# Search over biaxial strain in its plane for a specified mean nearest-neighbour distance of ZrTiSe4 (single layer)

The task is to find the biaxial strain in its plane at which the mean nearest-neighbour distance of ZrTiSe4 (single layer) reaches 2.6159 Å, to within 0.0010 Å. Calculations with PBE in the unnamed code are used to answer it. Calculations can only be run at the following settings: -1.6, -0.8, 0, +0.8 and +1.6 %.

At 0 % the result is 2.6062 Å. Because stretching a crystal usually moves its atoms apart, a value that is too low points towards +0.8 %. That setting is run next and yields 2.6113 Å.

A straight line through the last two runs reaches the target at about +1.52 %. The nearest available setting is +1.6 %, which gives 2.6165 Å. The result is within tolerance of the target of 2.6159 Å, and the search closes here.